Selecting among crystals of space group P4/mmm by Fermi velocity

This section follows a search through 16 crystals of space group P4/mmm for a Fermi velocity of 2.44 ×10⁵ m/s, with a tolerance of 0.20 ×10⁵ m/s, where each candidate was calculated in turn with TPSS in VASP. The geometries were taken from an earlier relaxation with PBEsol. The following table gives the known mean atomic mass of each candidate.

```
candidate	mean atomic mass (u)
Ti2CuRu	65.09
TiRh2W	109.38
Al2CuRu	54.64
Nb2CuRu	87.61
V2CrFe	52.43
TaNbN2	75.47
Ti2RuMo	73.19
Sc2ZnPb	90.62
Mn2FePd	68.04
Fe2CoNi	57.33
Mg2AgPt	87.89
Mn2FeCo	56.16
CoW	121.39
Ga2InCu	79.45
HfNbN2	74.85
Nb2CrFe	73.41
```

Since earlier results for crystals of space group P4/mmm mostly pair a higher mean atomic mass with a higher Fermi velocity, candidates were chosen with this in mind.

HfNbN2 is taken first, and its Fermi velocity comes to 8.56 ×10⁵ m/s.

To bring the value down, the search moves to a lower mean atomic mass and takes V2CrFe (52.43 u), which gives 2.64 ×10⁵ m/s.

The value is close enough to 2.44 ×10⁵ m/s to identify this crystal as the one sought, after two runs.